Solving for the strain along [100] under uniaxial stress at which Cu3SbS4 (I-42m) reaches a target transverse strain

The question is at which strain along [100] under uniaxial stress the transverse strain of Cu3SbS4 (I-42m) reaches 0.58 %. A tolerance of 0.08 % is allowed. Calculations with PBEsol in the unnamed code answer it. Only the following settings can be computed: -2, -1, +1 and +2 %.

We start at −2 %. The result is 0.81 %.

The value so far is too high. We know that a crystal that is stretched in one direction usually shrinks across it. The next setting is therefore −1 %. It gives 0.40 %.

The search ends without a match. Neighbouring settings −2 % and −1 % bracket the target 0.58 %. Both results lie outside the tolerance. Setting −1 % comes closest, with 0.40 %. Interpolating between the two gives about −1.4 %.